## Search among crystals that contain zinc for a target minimum direct gap

Among 13 crystals that contain zinc, one with a minimum direct gap of 4.728 eV, within 0.100 eV, was sought. Each candidate was calculated in turn with PBE+U in Quantum ESPRESSO 7.5. Relaxed structures were taken from prior PBEsol calculations. The following table lists the mean atomic mass of each candidate, which was known before any calculation.

| candidate | structure | mean atomic mass (u) |
|---|---|---|
| MgZn2Se3 | I-4m2 | 65.33 |
| ScZnAlO4 | R3m | 28.76 |
| MgZnAl4O8 | F-43m | 23.26 |
| MgZn2O3 | I-4m2 | 33.84 |
| Mg4ZnCdO6 | P-3m1 | 30.92 |
| MgZnSn2O6 | R3 | 42.31 |
| ZnCdHgS3 | P3m1 | 79.09 |
| CdZnS2 | P3m1 | 60.48 |
| Zn2Cd2SeS3 | P3m1 | 66.34 |
| ScZn3InO6 | R3m | 41.08 |
| MgZn4O5 | I-4m2 | 36.58 |
| MgZnCd2O4 | P3m1 | 47.31 |
| Zn3AlInO6 | R3m | 39.45 |

Candidates were chosen using a trend seen in earlier results for crystals that contain zinc, where a higher mean atomic mass mostly came with a smaller minimum direct gap. MgZnCd2O4 was taken as the first candidate. Its minimum direct gap was 0.218 eV. To raise the value, a lower mean atomic mass was needed. MgZnAl4O8, with a mean atomic mass of 23.26 u, came next and gave 4.701 eV. This was the crystal that had been looked for, and the search ended after two runs.